# Finding a crystal with a chosen maximum lasting d-shell moment among crystals of space group P4mm

Among 10 crystals of space group P4mm, the aim is to find one whose maximum lasting d-shell moment is 0.15 μB, within 0.01 μB. Each candidate is calculated in turn with PBEsol+DMFT using w2dynamics. The crystal structures had been relaxed with r2SCAN before these calculations. DMFT describes the paramagnet at 600 K. The candidates and their maximum instantaneous d-shell moment, as found in earlier calculations, are as follows.

| candidate | max. instantaneous moment of a d shell (μB) |
|---|---|
| ZrTaNbRu3 | 1.72 |
| TiTaAlW | 1.61 |
| Ni2Ir2SiGe | 0.99 |
| TiAlWMo | 1.75 |
| TiTaV2Ge2 | 1.82 |
| TiTaNbRu3 | 1.74 |
| Fe3Pb | 2.57 |
| TaVSi2AsP | 1.79 |
| Ni2Pt2SiGe | 0.96 |
| HfTaNbRu3 | 1.74 |

Among crystals of space group P4mm, a larger maximum instantaneous d-shell moment has mostly gone with a larger maximum lasting d-shell moment in earlier results, and the search uses this as a guide.

Starting with Fe3Pb, the maximum lasting d-shell moment comes out at 2.26 μB. Since the value is too high, the search turns to a smaller maximum instantaneous d-shell moment, choosing Ni2Ir2SiGe (0.99 μB). It gives 0.10 μB. The result is below the target. The next candidate, TiTaAlW, has a larger maximum instantaneous d-shell moment of 1.61 μB and gives 0.08 μB. With TiTaAlW, the value moved the wrong way despite the rule of thumb, showing that the maximum instantaneous d-shell moment alone does not decide the outcome. The search continues from here. Since the value is too low, the search turns to a larger maximum instantaneous d-shell moment, choosing ZrTaNbRu3 (1.72 μB). It gives 0.15 μB. With this result the target is met, and the search among the crystals is complete.